Choosing the pressure for a target lattice parameter a in Ca2TaSnO6 (P4/mmm)

This section looks for the pressure that brings the lattice parameter a of Ca2TaSnO6 (P4/mmm) to 5.5425 Å within 0.0050 Å. Each run is an LDA calculation in VASP. You can pick from 0, 2.5, 5 and 10 GPa, and no other settings are possible for the runs.

Our starting point is 2.5 GPa, with a result of 5.6131 Å. We know that pressure usually shortens the lattice parameters. With the current value too high, that points towards 5 GPa, and the run there gives 5.5881 Å.

The linear estimate from the last two runs is about 9.6 GPa. At 10 GPa, the nearest available setting, we get 5.5442 Å. The result lies within the tolerance, which completes the search.

All runs from this page are collected below, in the order in which they were done.

```
pressure (GPa)   a (Å)
2.5             5.6131
5               5.5881
10              5.5442
```